### Tuning the density of ScAlO3 (I4/mcm) through the pressure

The task is to find the pressure at which ScAlO3 (I4/mcm) has a density of 4.56 g/cm³, to within 0.01 g/cm³, using calculations with PET-OMAD-S in UPET 0.3.1. For this task, the runs have been set up at 0, 4, 8 and 16 GPa and at no other settings.

Our first run is at 0 GPa, and it comes out at 4.26 g/cm³. Since the value is too low and pressure raises the density, there is no need to test settings on the other side. The next run, at 4 GPa, produces 4.35 g/cm³. The linear estimate based on the last two runs is about 13.3 GPa. Since 16 GPa is the nearest setting we have, we run there and find 4.56 g/cm³. This result is within the tolerance, which completes the search.